The biaxial strain in the (001) plane needed for a target mean nearest-neighbour distance in SrHfAl2O6 (Imm2)

The question for this entry: at which biaxial strain in the (001) plane does the mean nearest-neighbour distance of SrHfAl2O6 (Imm2) reach 1.977 Å, within 0.001 Å? We answer it with PBE calculations in VASP. Runs are possible only at -1.6, -0.8, 0, +0.8 and +1.6 %.

Starting point: 0 %, which gives 1.971 Å.

The current result is too low. It helps to recall that stretching a crystal usually moves its atoms apart. Following that, we moved to +1.6 %, with a result of 1.977 Å. This is close enough to the target of 1.977 Å, and the search stops after two runs.